Calculations with PET-MAD-S 1.6 in UPET are carried out on 15 crystals that contain gallium, one at a time, to find one with an estimated Vickers hardness of 5.5 GPa, within 0.2 GPa.

The table below lists the previously calculated bulk modulus for each of the candidates.

```
candidate     structure  bulk modulus (GPa)
Ga5In3P8           P3m1                  73
Ga3In3Sb2As4         Cm                  53
GaAlSb2           P-4m2                  50
GaIn2N3            P3m1                 150
GaInB2Sb4            Cm                  62
GaP                R-3m                  77
Ga7Sb3P4             Cm                  63
Al3Ga3Sb5As        P3m1                  54
Ga4As3P           P-43m                  66
AlGaIn4As6           Cm                  59
Al5Ga3Sb4As4         Cm                  58
Al2GaBN4           Fmm2                 221
Al2Ga4AsP5         Pmm2                  76
GaIn6Sb7            R3m                  44
AlGa3P4           P-43m                  79
```

Earlier results for crystals that contain gallium show that those with a higher bulk modulus mostly have a higher estimated Vickers hardness. This relation is used to guide the choice of candidates.

Starting with Al2GaBN4, the result obtained is 18.9 GPa. The value lies above the target. The search therefore moves to Al5Ga3Sb4As4, whose bulk modulus of 58 GPa is lower, and obtains 4.8 GPa. Fitting a straight line to the last two points gives a bulk modulus of roughly 66 GPa for the target. Among the candidates left, Ga4As3P, with 66 GPa, is closest. Its result is 6.4 GPa. Being above the target, this result points to a crystal with a lower bulk modulus. AlGaIn4As6, whose bulk modulus is 59 GPa, gives 4.5 GPa. Being below the target, this result points to a crystal with a higher bulk modulus. Ga7Sb3P4, whose bulk modulus is 63 GPa, gives 6.1 GPa. As the result is too high, a candidate with a lower bulk modulus is taken next. For GaInB2Sb4 (62 GPa), the calculation gives 5.6 GPa. The value agrees with the target of 5.5 GPa within the tolerance, so this crystal is the one being looked for.